The question here is which of 11 zinc vacancies has a defect formation energy of 3.4 eV, within 0.2 eV. The defect formation energy is calculated for one candidate at a time with PBEsol in VASP.

The table below lists the outward shift of the neighbours of each candidate, taken from earlier calculations.

| candidate | crystal structure | defect | mean outward shift of neighbours (Å) |
|---|---|---|---|
| Mg3Zn5Se4S4 | Pm | Zn vacancy (site 4 of 5), cell of 31 atoms | −0.01 |
| Zn4Cd2Te3Se3 | P3m1 | Zn vacancy (site 1 of 4), cell of 35 atoms | −0.21 |
| MgZnGe2O6 | R3 | Zn vacancy, cell of 39 atoms | 0.08 |
| MgZn2CdO4 | Cm | Zn vacancy (site 1 of 2), cell of 31 atoms | 0.17 |
| LiNbZnO4 | P4_122 | Zn vacancy, cell of 27 atoms | 0.10 |
| Mg2Zn2CdO5 | Cm | Zn vacancy (site 1 of 2), cell of 29 atoms | 0.26 |
| ZnGeN2 | P3m1 | Zn vacancy, cell of 35 atoms | 0.04 |
| Zn4CdTe4Se | R3m | Zn vacancy (site 1 of 4), cell of 29 atoms | −0.17 |
| ZnHgS2 | Cm | Zn vacancy, +0.5% biaxial strain in the (10-10) plane, cell of 31 atoms | −0.02 |
| Zn4SiGeO8 | I-4 | Zn vacancy, cell of 27 atoms | 0.09 |
| MgZn5O6 | P3m1 | Zn vacancy (site 2 of 5), cell of 35 atoms | 0.31 |

Earlier results for zinc vacancies show that those with a larger outward shift of the neighbours mostly have a higher defect formation energy. This guides the choice among the candidates.

The first candidate is the Zn vacancy in Zn4CdTe4Se, with a defect formation energy of 2.2 eV.

Next comes the Zn vacancy in ZnHgS2, chosen for its larger outward shift of the neighbours of −0.02 Å because the last result was too low, and it yields 3.3 eV.

After two runs, the Zn vacancy in ZnHgS2 is found to meet the target of 3.4 eV with 3.3 eV.